Here 13 crystals of three elements are screened for a minimum direct gap of 3.95 eV, with a tolerance of 0.10 eV, by calculating one candidate after the other with r2SCAN in GPAW 26.7.0. Earlier calculations already give the formation energy for every candidate, as listed here:

| candidate | structure | formation energy (eV/atom) |
|---|---|---|
| BeSiAs2 | I-42d | -0.301 |
| Zn5Te4Se | Cm | -0.619 |
| InCu7O4 | C2/m | -0.463 |
| MgZnSe2 | R-3m | -0.976 |
| WTeO6 | P6/mmm | -1.623 |
| KBaI3 | P4/mbm | -1.974 |
| Al2B3Sb5 | C2 | 0.194 |
| ZrCoAs | half-Heusler | -0.916 |
| Cs3ScBr6 | Fm-3m | -2.140 |
| Na3TaS4 | P-43m | -1.310 |
| Rb3TaO8 | I-42m | -1.563 |
| Na3NbS4 | P-43m | -1.281 |
| Cd4CF4 | I4/mmm | -1.389 |

Among crystals of three elements, earlier results indicate that a higher formation energy usually goes with a smaller minimum direct gap. That trend is used to guide the search.

The first candidate is Na3NbS4, and its minimum direct gap comes out at 3.38 eV. As the result lies below the target, the search continues with Rb3TaO8, where the formation energy is lower at -1.563 eV/atom, and obtains 4.02 eV. Since this meets the target value 3.95 eV, the search is finished.